## On the strain along [1-100] under uniaxial stress required for a chosen mean nearest-neighbour distance in SnTeSe (P3m1)

The aim is to find the strain along [1-100] under uniaxial stress that brings the mean nearest-neighbour distance of SnTeSe (P3m1) to 2.856 Å with a tolerance of 0.001 Å. Calculations are carried out at the LDA level in CP2K. The settings considered here are limited to -2.25, -1.5, -0.75 and 0 %.

An initial run at 0 % yields 2.864 Å.

The result to date is too high. It is established that stretching a crystal usually moves its atoms apart, so the search continues with -0.75 %, for which a value of 2.856 Å is obtained.

The result agrees with 2.856 Å to within the tolerance, so the search ends here, after two runs in total.